The question is which of 9 crystals of three elements has a minimum direct gap of 3.8 eV, within 0.1 eV. The minimum direct gap is calculated for one candidate at a time with G0W0@LDA in ABINIT 10.8.3. Structural relaxation had been performed separately, with PBE+D3(BJ), before the values reported here were computed.

The candidates are listed below together with their mean atomic mass, which is known in advance.

| candidate | structure | mean atomic mass (u) |
|---|---|---|
| Mo2TeSe3 | P3m1 | 92.7 |
| MoSeS | P-3m1 | 69.0 |
| MgZrO3 | P4mm | 32.7 |
| LiAlCl4 | P-4m2 | 29.3 |
| WMoSe4 | P-6m2 | 99.3 |
| AlCuF4 | Cmmm | 27.8 |
| MoTeS | P-3m1 | 85.2 |
| AlBN2 | P-6m2 | 16.5 |
| MgGeO3 | P4mm | 29.0 |

Earlier results show a trend for crystals of three elements: those with a higher mean atomic mass mostly have a smaller minimum direct gap. Candidates are chosen with this in mind.

For MoTeS, the first candidate, the result is 1.7 eV. This is below the target, so a crystal with a lower mean atomic mass is taken next. The choice is LiAlCl4, whose mean atomic mass is 29.3 u, and it gives 3.6 eV. A straight line through the last two results puts the target at a mean atomic mass of about 23.4 u. Of the remaining candidates, AlCuF4 comes closest (27.8 u), and it gives 3.5 eV. The result for AlCuF4 moved away from the target, contrary to the rule of thumb, which shows that the mean atomic mass is not the only factor. The search continues. Since the value falls short of the target, the next candidate should have a lower mean atomic mass. The calculation for AlBN2, whose mean atomic mass is 16.5 u, gives 3.8 eV. The result matches the target of 3.8 eV within the tolerance, so this crystal is the one sought, found after four runs.